Suppose we need the density of Si (diamond) to be 5.31 g/cm³, within 0.10 g/cm³. Calculations with PET-MAD-S 1.6 in UPET 0.3.1 tell us which share of Si replaced by Ge achieves this. Calculations are available only at the following settings: 0, 12.5, 50, 87.5 and 100 %.

A first calculation at 50 % yields 3.91 g/cm³. The value is too low, and the direction to move is not yet known, so a second run follows at 12.5 %. It yields 2.73 g/cm³. From a linear estimate based on the last two runs, the target should be reached near 94 %. The closest setting we can use is 100 %, and it yields 5.24 g/cm³. The result lies within the tolerance of the target value, so no further runs are needed.